In this example we search among 10 crystals that contain gallium. The goal is a minimum direct gap of 3.32 eV, within 0.10 eV. We run HSE06 calculations in VASP 6.6.1, one candidate after another. Keep in mind how the structures were prepared. They were relaxed earlier with LDA.

The mean atomic mass does not need to be calculated. The table below gives it for every candidate.

```
candidate    structure  mean atomic mass (u)
ScGaN2            P3m1                  35.7
AlGa4As5           R3m                  68.0
Ga3SbAsP          Imm2                  72.8
GaIn3P4          P-43m                  67.3
Sc2AlGaO6        P-6m2                  28.3
Ba2GaInO4F2     I4/mmm                  56.1
Sc5GaN6          P-62m                  31.5
ScAlGa2O6           R3                  30.7
Al5GaN6           P31m                  24.1
GaAlN2            P3m1                  31.2
```

Earlier results for crystals that contain gallium show a trend. Those with a higher mean atomic mass mostly have a smaller minimum direct gap. We use this to guide our choice.

Our first choice is ScGaN2. For it we obtain 3.74 eV.

The result is above what we want. We turn to Ba2GaInO4F2, which has a higher mean atomic mass of 56.1 u. Its calculation gives 3.31 eV.

Here we have found the crystal we were looking for. No more candidates need checking.